To determine at which pressure the minimum direct gap of Na4SrTe2F2 (P4/mmm) comes to 0.63 eV (within 0.02 eV), we performed a series of r2SCAN+D3(BJ) calculations with VASP. Runs can be carried out only at 0, 1, 2 and 4 GPa, with no intermediate settings.

The search starts at 2 GPa with a result of 0.74 eV.

This exceeds the target, so a second run at 4 GPa was needed to see which way to proceed, and it gives 0.62 eV.

The value is within the tolerance, which ends the search.